Here we look for a crystal with a maximum zone-centre phonon frequency without LO shift of 307.1 cm⁻¹, within 20.0 cm⁻¹, among 10 crystals of space group P4/mmm. One candidate at a time is calculated with MACE-MPA-0 using MACE 0.3.16. Since the mean nearest-neighbour distance of each candidate was calculated earlier, we can list it right away:

| candidate | mean nearest-neighbour distance (Å) |
|---|---|
| LaTiTeO2 | 2.3888 |
| V8CN | 2.1284 |
| Ca2NbAlO6 | 2.0559 |
| NiPt | 2.6384 |
| V5Mo3 | 2.6452 |
| Zn3SnO4 | 2.1158 |
| Ti4Ni3Ir | 2.6183 |
| TiAg3 | 2.9071 |
| KLaHf2Se6 | 2.7935 |
| TaNbN2 | 2.2241 |

What do earlier results for crystals of space group P4/mmm tell us? Mostly, a larger mean nearest-neighbour distance goes together with a lower maximum zone-centre phonon frequency without LO shift, and we will let this guide the choice.

Starting with TiAg3, the calculation yields 189.7 cm⁻¹.

That falls short, so the next candidate is V5Mo3, with a smaller mean nearest-neighbour distance of 2.6452 Å. Its result is 295.9 cm⁻¹.

Here we have found the crystal we wanted, after two runs.